Selection of a crystal by formation energy from crystals that contain tantalum

Among 9 crystals that contain tantalum, a crystal with a formation energy of −0.6521 eV/atom, within 0.0400 eV/atom, was sought by calculating the formation energy of one candidate after another with revPBE in GPAW. The volume per atom of each candidate is known from earlier calculations and is listed in the following table.

```
candidate,volume per atom (Å³)
Ta2VWC2 (P3m1),13.06
TaSi2Ge2C (P3m1),18.79
Ta2Nb (P-3m1),18.45
TiTaRu2 (Heusler),15.52
HfTaCN (P3m1),11.68
TaNb3 (Fm-3m),18.35
Li2TaSbO6 (R3),10.99
HfTaC2 (P4/mmm),11.99
TaNb3 (Pm-3n),18.79
```

Earlier results for crystals that contain tantalum show that those with a larger volume per atom mostly have a higher formation energy, and this trend guided the choice.

The initial candidate, TaSi2Ge2C, has a calculated formation energy of 0.2797 eV/atom. As the value is above the target, Ta2VWC2 is chosen next for its smaller volume per atom of 13.06 Å³, and it gives −0.4706 eV/atom. The straight line connecting the two most recent results reaches the target at a volume per atom of about 11.67 Å³, so HfTaCN, with 11.68 Å³, is calculated next. It gives −0.9769 eV/atom. According to a linear estimate, the target corresponds to a volume per atom of about 12.57 Å³. The candidate closest to this among those left is HfTaC2 (11.99 Å³), with a result of −0.8315 eV/atom. The search ended without a match. Taken together, the results and the rule that guided the search place the sought crystal at a volume per atom between 11.99 Å³ and 13.06 Å³, yet none of the remaining candidates falls within that interval. The closest value obtained was that of HfTaC2, at −0.8315 eV/atom.